The volume per atom of TaW2Mo (P2/m) should come to 16.090 Å³, within 0.010 Å³. The strain along [010] under uniaxial stress that achieves this is sought with PBEsol in Quantum ESPRESSO. Runs are possible only at -2, -1, 0, +1 and +2 %.

At +1 %, the first result is 16.026 Å³. The value so far is too low. Since stretching a crystal usually gives it more volume, the next setting is +2 %. It gives 16.093 Å³. Close enough to 16.090 Å³. The search stops after two runs.